Here the biaxial strain in the (001) plane is varied until the mean nearest-neighbour distance of SnO2 (Pbcn) lies within 0.001 Å of 2.019 Å. Every run uses LDA and the program CP2K 2026.2. We are restricted to the settings 0, +0.8, +1.6 and +2.4 %, since runs are possible at these and at no others.

A first calculation at 0 % yields 2.011 Å. Our value is too low at this stage. Since stretching a crystal usually moves its atoms apart, the next setting to try is +0.8 %, and it gives 2.018 Å. This meets the target of 2.019 Å within the tolerance, and the search ends after two runs.